### The density of Pt (fcc) as a function of biaxial strain in the (001) plane: locating a target value

We look for the biaxial strain in the (001) plane that brings the density of Pt (fcc) to 21.400 g/cm³, allowing a tolerance of 0.040 g/cm³. The calculations use PBEsol in the unnamed code. Since calculations could be done at -3, -1.5, 0, +1.5 and +3 % only, the question must be answered among these values.

Starting at -1.5 %, we find 21.737 g/cm³. With the value too high, the relevant fact is that stretching a crystal usually lowers its density. Accordingly the next run uses +1.5 %, giving 21.383 g/cm³. This is within the tolerance, so the search ends here. If we interpolate between the runs, we find that precisely 21.400 g/cm³ corresponds to about +1.36 %.